Finding the share of Sn replaced by Ge that gives YPtSn (half-Heusler) a desired density

At which share of Sn replaced by Ge does the density of YPtSn (half-Heusler) come to 9.16 g/cm³, within a tolerance of 0.01 g/cm³? To answer this, a series of r2SCAN calculations was run in VASP. Calculations are available only at 0, 25, 50, 75 and 100 %, so the answer can be given only in terms of these settings.

The first setting tried is 0 %, which gives 9.22 g/cm³.
The opening run used a setting at the limit of the range, and its value turned out to be too high. This left only one side of the range open, so the search moved on to 25 %, where the value was 9.16 g/cm³.
No further calculation is required, as this result already lies within the tolerance.